## Selecting a crystal with a target formation energy from crystals that contain hafnium

This section seeks, among 10 crystals that contain hafnium, a crystal whose formation energy equals -1.4970 eV/atom to within 0.1000 eV/atom, with each candidate calculated in turn using PW91 as implemented in SIESTA. Earlier calculations have already provided the mean nearest-neighbour distance for every candidate, and these values are collected below.

```
candidate	structure	mean nearest-neighbour distance (Å)
ZrHfC2	R-3m	2.3377
HfTiW2Si8	Amm2	2.5393
HfTaNb2MoC5	Imm2	2.2291
SrCaHf2O6	P4/mmm	2.2318
Ba4ZrHfPb2O12	I4/mmm	2.2945
Zr3Hf3N4	Cm	2.2483
HfSnO4	I4_1/a	2.0504
HfSiO4	I4_1/amd	1.7268
Zr3HfO8	P-4m2	2.0816
ZrHfPdP	P2_1/m	2.6023
```

For crystals that contain hafnium, earlier results indicate that a larger mean nearest-neighbour distance mostly comes with a higher formation energy. This relation is used to direct the search. The search opens with HfSnO4, for which the formation energy comes to -2.4931 eV/atom. The result is too low, so a candidate with a larger mean nearest-neighbour distance is needed, and Zr3Hf3N4, at 2.2483 Å, gives -1.5596 eV/atom. This is accordingly the crystal that the search set out to find.